### Crystals with the wurtzite structure: search for a set minimum optical phonon frequency

Which of 14 crystals with the wurtzite structure had a minimum optical phonon frequency of 138 cm⁻¹, to within 4 cm⁻¹, was determined by calculating one candidate at a time with MACE-MPA-0 in MACE.

Values of the bulk modulus, taken from earlier calculations, were available for all candidates and are listed below.

| candidate | bulk modulus (GPa) |
|---|---|
| SiC | 217.8 |
| SiSn | 66.2 |
| ZnO | 131.2 |
| GeSn | 52.9 |
| InN | 112.7 |
| MgTe | 34.4 |
| GaP | 81.0 |
| InP | 65.1 |
| AlP | 91.9 |
| InSb | 39.5 |
| CdSe | 39.2 |
| CdS | 51.1 |
| CdO | 91.3 |
| BAs | 165.5 |

The choice of candidates followed earlier results for crystals with the wurtzite structure, in which a higher bulk modulus mostly came with a higher minimum optical phonon frequency.

CdSe was calculated first and gave 35 cm⁻¹. The result fell short of the target, and InN, whose bulk modulus was 112.7 GPa, was chosen for its higher bulk modulus. It gave 91 cm⁻¹. The linear estimate from the last two results pointed to a bulk modulus of about 174.4 GPa, and BAs, whose bulk modulus was 165.5 GPa, came closest of the remaining crystals. It gave 136 cm⁻¹. With this result, the crystal that had been sought was found after three runs.